To find which of 12 films that contain ruthenium came to a density of states near the Fermi level of 1.51 states/eV per atom, within 0.03 states/eV per atom, candidates were calculated singly in Quantum ESPRESSO with PBE. Below, each candidate is listed with its mean nearest-neighbour distance, taken from earlier calculations.

| candidate | crystal structure | film | mean nearest-neighbour distance (Å) |
|---|---|---|---|
| NbAl2Ru3(10-10) | P-3m1 | 11.3 Å | 2.5880 |
| Rh4Ru3(100) | C2/m | 13.4 Å | 2.6272 |
| Ru3Mo2(001) | – | 10 Å, Mo at the surface | 2.6850 |
| AlCu2Ru2(001) | – | 7 Å, Cu at the surface | 2.5881 |
| RuWO4(100) | Cmmm | 13.6 Å | 1.9196 |
| Al4CuRu(100) | I422 | 12.0 Å | 2.5124 |
| Pt4Ru(110) | I4/mmm | 7.8 Å | 2.6612 |
| TaAlRu2(110) | P4/mmm | 4.4 Å | 2.5759 |
| NbAlRu2(110) | P4/mmm | 6.6 Å | 2.6101 |
| NiRu(101) | P4/mmm | 10.6 Å | 2.5257 |
| PtRu2(010) | Immm | 9.6 Å | 2.6332 |
| NiRuGe2(110) | P4/mmm | 8.6 Å | 2.5288 |

For films that contain ruthenium, earlier results indicated that the density of states near the Fermi level was mostly higher where the mean nearest-neighbour distance was larger. This rule guided the search.

The search began with RuWO4(100), which gave 0.63 states/eV per atom. A candidate with a larger mean nearest-neighbour distance was needed because the result was too low. NiRu(101), with 2.5257 Å, gave 1.53 states/eV per atom. This was the crystal sought, and the search ended after two runs.